In this search, the setting that changes is the biaxial strain in the (001) plane, and the goal is a volume per atom of 21.26 Å³ for Al4AsP3 (I-42m), within 0.02 Å³. All runs use rSCAN in GPAW 26.7.0. It helps to keep in mind that the calculations cover just -1, -0.5, 0, +0.5 and +1 %, and nothing beyond these settings.

Starting at +0.5 %, the calculation returns 21.15 Å³. The value so far is too low. Since stretching a crystal usually gives it more volume, the next setting to try is +1 %, on the side this points to. It gives 21.26 Å³. At +1 % the result is 21.26 Å³, which meets the target of 21.26 Å³. The search took two runs.